The goal is the biaxial strain in the (110) plane at which GaInN2 (P-4m2) has a volume per atom of 13.11 Å³, to within 0.02 Å³. Each run uses PBEsol in Quantum ESPRESSO 7.5. Calculations can be done for -2, -1, 0, +1 and +2 % and for no other setting.

We start at 0 % and get 13.34 Å³. So far the result is too high. We know that stretching a crystal usually gives it more volume. That points to -2 %, which gives 13.11 Å³. This meets the target, 13.11 Å³, within the tolerance. The search took two runs.